**Screening crystals of space group Fm-3m for a target formation energy**

We search 8 crystals of space group Fm-3m for a crystal whose formation energy is -2.182 eV/atom to within 0.090 eV/atom. Each candidate is calculated separately with SevenNet-0, using SevenNet. The following table collects the volume per atom of the candidates, as obtained in earlier calculations.

```
candidate  volume per atom (Å³)
ScPb2SbO6                13.712
K2TaNbS6                 22.777
Mg2HfTiO6                12.365
La2VCuS6                 19.622
Sr2TaAlO6                12.149
ZrHfPb2O6                14.631
K3CeF6                   22.475
AuBi3                    28.256
```

We can use a trend from earlier results for crystals of space group Fm-3m: those with a larger volume per atom mostly show a higher formation energy.

AuBi3 is the first candidate. Its result is 0.146 eV/atom. The value is too high. ZrHfPb2O6, whose volume per atom is smaller at 14.631 Å³, comes next and gives -2.495 eV/atom. The result lies below the target, so we pick La2VCuS6, whose volume per atom of 19.622 Å³ is larger. Its result is -1.189 eV/atom. After three runs, we stop the search without having found the crystal we were looking for. The rule we followed, together with the values obtained so far, places the wanted volume per atom between 14.631 Å³ and 19.622 Å³. No candidate left on the list lies in that interval. The nearest value we obtained was -2.495 eV/atom, for ZrHfPb2O6.